## A search over shear strain between [11-20] and [1-100] for a chosen band gap of Al2GaN3 (P3m1)

Calculations with PBEsol+D3 in GPAW were used to determine at which shear strain between [11-20] and [1-100] the band gap of Al2GaN3 (P3m1) came to 2.744 eV, within 0.010 eV. Prior to these calculations, PBEsol had been used to relax the crystal structures. The calculations were restricted to the settings 0, +1.5, +3 and +4.5 %, and no other values were accessible.

A first run was made at 0 % and gave 2.984 eV. Since the first run was at the limit of the range and gave too high a value, every remaining candidate lay on one side of it. The following run used +1.5 % and returned 2.908 eV. A linear estimate from the last two runs put the target at about +4.7 %, so the next run was made at the nearest available setting, +4.5 %. It gave 2.738 eV. This met the target within the tolerance, which concluded the search.